Progress on a search of crystals of space group Pnnm by band gap

Using PBE in GPAW 26.7.0, we calculate the band gap of 10 crystals of space group Pnnm one at a time until we find one at 0.668 eV, within 0.040 eV. The crystal structures were relaxed beforehand with PBEsol, a different method from the one used for these values.

The following table lists the mean atomic mass of each candidate, known before the search.

\begin{tabular}{lr}
\hline
candidate & mean atomic mass (u) \\
\hline
FeSb2 & 99.79 \\
OsSe2 & 116.06 \\
CoNiSn2 & 88.76 \\
SrCl2 & 52.84 \\
RuSe2 & 86.34 \\
CrSb2 & 98.51 \\
CuAuSn2 & 124.48 \\
FeS2 & 39.99 \\
RuS2 & 55.06 \\
RuAs2 & 83.64 \\
\hline
\end{tabular}

A useful guide comes from earlier results for crystals of space group Pnnm: where the mean atomic mass is higher, the band gap is mostly smaller.

Our first calculation was for OsSe2. Its band gap is 0.389 eV.

Too low. We therefore moved to a lower mean atomic mass and took FeSb2, with 99.79 u. It yields 0.000 eV.

This is a step away from the target. FeSb2 does not follow the rule of thumb, so the mean atomic mass cannot be the whole story. Since the value is too low, we picked CoNiSn2, which has a lower mean atomic mass of 88.76 u. The result is 0.000 eV.

The result is below the target, which points to a crystal with a lower mean atomic mass. Next is RuSe2 (86.34 u), giving 0.633 eV.

With this value inside the tolerance, the search is complete and this crystal is the answer.